**Crystals of three elements with a given minimum direct gap**

Among 15 crystals of three elements, one with a minimum direct gap of 0.618 eV within 0.100 eV is sought. vdW-DF-cx calculations in SIESTA treat one candidate at a time.

Known mean nearest-neighbour distance of the candidates, from earlier calculations:

| candidate | structure | mean nearest-neighbour distance (Å) |
|---|---|---|
| SnSeS | P-3m1 | 2.674 |
| Hg2Pb3Se5 | C2/m | 2.927 |
| GaBO3 | R-3c | 1.514 |
| Ca2GeO4 | I4/mmm | 1.998 |
| W2SeS3 | Cm | 2.437 |
| NaLi2As | Heusler | 2.806 |
| ScHO2 | Cmc2_1 | 1.555 |
| TaVO5 | P2/m | 1.836 |
| Ca2MgTe3 | Cc | 2.895 |
| K2PtCl4 | P4/mmm | 2.566 |
| BiSCl | P6_3mc | 2.816 |
| TiSiO4 | Pmma | 1.689 |
| KTaS3 | R3c | 2.463 |
| NaNbO3 | P4mm | 2.075 |
| WMoS4 | Cm | 2.412 |

Within crystals of three elements, earlier data link a larger mean nearest-neighbour distance with a smaller minimum direct gap in most cases. This guides the choice, and the rule is not applied beyond crystals of three elements.

A first calculation for W2SeS3 yields 1.539 eV.

This is too high, so a crystal with a larger mean nearest-neighbour distance is next: NaLi2As, with 2.806 Å. It gives 1.503 eV.

Too high: the search moves to a larger mean nearest-neighbour distance, choosing Hg2Pb3Se5 (2.927 Å). The result is 0.589 eV.

With 0.589 eV, Hg2Pb3Se5 meets the target of 0.618 eV.